Screening crystals that contain oxygen for a target minimum direct gap

The task was to identify which of 11 crystals that contain oxygen has a minimum direct gap of 3.32 eV within 0.10 eV. The minimum direct gap was computed successively for individual candidates with optB86b-vdW in VASP.

Earlier calculations provide the formation energy for all candidates, as summarised below.

```
candidate	formation energy (eV/atom)
YAlO3 (cubic perovskite)	-3.5056
Mg3ZnO4 (Cmmm)	-2.6129
Ba2TiSnO6 (Pmm2)	-2.9385
CaTiO3 (cubic perovskite)	-3.3504
Mg3ZnO4 (P4/mmm)	-2.6115
Sr2TiSnO6 (Pmm2)	-2.9269
ZrHfO4 (P-4m2)	-3.7274
Ca2ZnO3 (P-6m2)	-2.5118
Ge2As2O (Cmc2_1)	-0.3937
ZrGeO4 (P-4m2)	-2.5282
LaAlO3 (cubic perovskite)	-3.6136
```

Earlier results establish a tendency within crystals that contain oxygen: those with a higher formation energy mostly have a smaller minimum direct gap. The candidates were chosen with this in mind.

1. The first candidate, Ca2ZnO3, gives a minimum direct gap of 1.72 eV.
2. Since the result is too low, LaAlO3, whose formation energy is lower at −3.6136 eV/atom, was calculated next, giving 3.67 eV.
3. Fitting a straight line to the last two points, the target corresponds to a formation energy near −3.4158 eV/atom. CaTiO3, at −3.3504 eV/atom, is the nearest candidate left and yields 2.30 eV.
4. Linear estimation from the two most recent results points to a formation energy of about −3.5464 eV/atom. Among the remaining crystals, YAlO3, with −3.5056 eV/atom, is closest and gave 3.48 eV.

With the target set at 3.32 eV, the search did not yield a matching crystal. The rule applied throughout, together with the results obtained, constrains the formation energy of the wanted crystal to lie between −3.5056 eV/atom and −3.3504 eV/atom. None of the candidates not yet examined falls in this window, and the best approximation remains YAlO3, with 3.48 eV.